The aim is to determine the biaxial strain in the (100) plane at which the minimum direct gap of W2Mo2Se5S3 (Cm) reaches 1.30 eV to within 0.02 eV. The question is addressed through calculations with GFN1-xTB in tblite 0.8.0. Structural relaxation had been carried out beforehand with r2SCAN+D3(BJ), and the resulting structures were used without further change. Runs were possible at -1, 0, +1 and +2 % only, and the discussion below is confined to these settings.

A first run is made at 0 %, yielding 1.54 eV. The result is too high. Since one run alone does not indicate the direction in which to proceed, a further calculation follows at -1 %, which yields 1.66 eV. The straight line defined by the last two results crosses the target at roughly +2.0 %. The run at +2 %, the nearest setting, gives 1.29 eV. The result agrees with the target of 1.30 eV to within the tolerance, so no further runs are required.